For ReMoO6 (P4/mmm), the biaxial strain in the (001) plane is sought at which a strain normal to the plane of -0.301 % is obtained, with a tolerance of 0.030 %. All runs were carried out with PBE in SIESTA 5.4.2. Only the settings -2, -1, +1 and +2 % could be sampled in the runs.

The search is started at -2 %, which yields 0.305 %. The last value was found to be too high. This points to the side of +1 %, because a crystal that is stretched in a plane usually gets thinner across it, and a value of -0.154 % was obtained with that setting. Assuming a linear dependence between the last two points, the target would be reached at about +2.0 %. At +2 %, the nearest setting available, -0.296 % is obtained. This result meets the target within the tolerance. The search was accordingly concluded, three runs having been made in all.